At which pressure does Cs2ZnPbBr6 (Pmm2) reach a volume per atom of 32.51 Å³, within 0.20 Å³? We answer this with LDA calculations in the unnamed plane-wave code. Any run has to use one of 0, 1, 2 and 3 GPa.

Starting at 0 GPa, the calculation yields 33.64 Å³. So far the result is too high. Given that pressure lowers the volume per atom, 2 GPa is the natural next step, and it gives 31.44 Å³.

From a straight line through the two latest results, the target should lie near 1.0 GPa. The closest setting, 1 GPa, gives 32.49 Å³. This lies within the tolerance of the target, so the search ends after three runs.